### Finding a target volume per atom among crystals that contain selenium

The task is to find, among 12 crystals that contain selenium, a crystal whose volume per atom is 30.966 Å³ within 0.600 Å³. I run PBEsol in Quantum ESPRESSO 7.5 for one candidate after another.

The mean atomic mass is known for all candidates. The table below shows it.

```
candidate            mean atomic mass (u)
Mn2PdSe2S (P3m1)                    67.72
Bi4Se3 (R-3m)                      153.26
Cd5Te4Se (I-4m2)                   115.14
Cd2Pb2TeSeS2 (Amm2)                113.74
GeSnSeS3 (P1)                       61.08
ZnCu2GeSe4 (I-42m)                  72.62
ZrSe2 (P4_2/nmc)                    83.06
ZnPb2SeS2 (I-4m2)                  103.81
CaAl2Se4 (I-4)                      58.56
CdHgTeSe (R3m)                     129.89
MgZn3Se2S2 (P3m1)                   55.31
Zr2SeC (R-3m)                       68.36
```

In earlier results for crystals that contain selenium, the mean atomic mass and the volume per atom mostly rise together: a higher mean atomic mass usually means a larger volume per atom. I let this guide the search.

The first candidate is Zr2SeC, and its volume per atom comes out as 16.159 Å³. The result is below the target. I therefore choose CdHgTeSe, with a higher mean atomic mass of 129.89 u, and get 31.546 Å³. So this crystal is the one I wanted, and I stop here.